A crystal of required volume per atom, sought among crystals of space group Fmmm

Candidates are drawn from 13 crystals of space group Fmmm, and for each in turn the volume per atom is calculated with PET-OMat-S in UPET 0.3.1. The aim is a value of 8.74 Å³, within 0.70 Å³. Each candidate's mean atomic mass, known beforehand, is given in the table below.

| candidate | mean atomic mass (u) |
|---|---|
| Ti6TaNbSi8 | 49.1 |
| CoNiB | 42.8 |
| Fe4Ni | 56.4 |
| SrLi2PbN2 | 56.1 |
| Zr2CN | 52.1 |
| NbW2 | 153.5 |
| Cd3FeO4 | 57.1 |
| SiSn | 73.4 |
| AlW2 | 131.6 |
| Re2W | 185.4 |
| Pb2TeS | 143.5 |
| Fe5Co2 | 56.7 |
| Co7Rh | 64.4 |

Earlier results for crystals of space group Fmmm show that those with a higher mean atomic mass mostly have a larger volume per atom. This guides the choice of candidate.

Zr2CN is taken first. Its volume per atom is 12.61 Å³. The result exceeds the target. The next candidate is therefore CoNiB, whose mean atomic mass is lower at 42.8 u, and it yields 8.65 Å³. The result falls within the tolerance of the target, so this is the crystal being sought.